The task was to determine the pressure that brings the density of Mg4Zn3O7 (R-3m) to 5.182 g/cm³ within 0.010 g/cm³. I used r2SCAN in VASP for this. Runs are possible only at the following settings: 0, 2, 4 and 8 GPa.

The calculation at 0 GPa, the first of the series, gave 5.076 g/cm³. It is known that pressure raises the density. As the value was too low, the next run used 2 GPa, and the result was 5.132 g/cm³. A linear estimate based on the last two runs gives about 3.8 GPa, so I took the nearest available setting, 4 GPa. It gave 5.186 g/cm³. With this result the target is met within the tolerance, after three runs.